**Search over biaxial strain in the (0001) plane for a specified band gap of Ge3N4 (P6_3/m)**

This memo sets out a search for the biaxial strain in the (0001) plane giving Ge3N4 (P6_3/m) a band gap of 1.739 eV within 0.020 eV, using PBEsol calculations in VASP 6.6.1. Only the settings 0, +0.5, +1 and +1.5 % are available for calculation.

Starting at 0 %, the value obtained is 1.948 eV.

Because the first setting was at the edge of the range and its value was too high, the remaining settings all lie in one direction. +1 % follows and returns 1.729 eV.

That lies within tolerance, and no further runs are needed.

For exactly 1.739 eV, interpolation between the runs gives a setting of about +0.954 %.